### Searching crystals of space group Pmmm for a target mean nearest-neighbour distance

Using r2SCAN in VASP, we work through 11 crystals of space group Pmmm, one at a time, in search of a mean nearest-neighbour distance of 2.6115 Å within 0.0300 Å. We start from the known mean atomic mass of the candidates, listed below.

| candidate | mean atomic mass (u) |
|---|---|
| TiTaW2 | 149 |
| ZrNbO4 | 41 |
| V2SiGe | 51 |
| Ge3SnTe4 | 106 |
| Si2GeSnO8 | 31 |
| SiGeSn2Te8 | 113 |
| HfTi2NbO8 | 41 |
| Zr2HfSiO8 | 43 |
| Ta2AlCu | 113 |
| TiAlCoPt | 82 |
| Fe3Ni7PdPt | 73 |

Earlier results for crystals of space group Pmmm show that those with a higher mean atomic mass mostly have a larger mean nearest-neighbour distance. This guides the choice of candidates.

We calculate Ge3SnTe4 first and obtain 3.0028 Å. The result is too high. A lower mean atomic mass points to Fe3Ni7PdPt, with 73 u, and the calculation gives 2.4942 Å. A linear estimate from the last two results places the target near a mean atomic mass of 81 u. The nearest remaining candidate is TiAlCoPt (82 u), which yields 2.6117 Å. The result matches the target within the tolerance, which identifies this crystal as the one sought.